**Finding the biaxial strain in the (0001) plane that sets the volume per atom of ZnPbI4 (P3m1)**

For ZnPbI4 (P3m1) we seek the biaxial strain in the (0001) plane that brings its volume per atom to 36.0 Å³, allowing a tolerance of 0.1 Å³. The calculations are run with PBE+D3(BJ) in GPAW 26.7.0. The settings at which a run can be made are -2.4, -1.2, 0, +1.2 and +2.4 %, and none besides.

A first calculation at −2.4 % yields 34.9 Å³. As the current value is too low and stretching a crystal usually gives it more volume, the search moves to 0 %. This gives 36.0 Å³. This meets the target of 36.0 Å³ within the tolerance, and the search ends after two runs.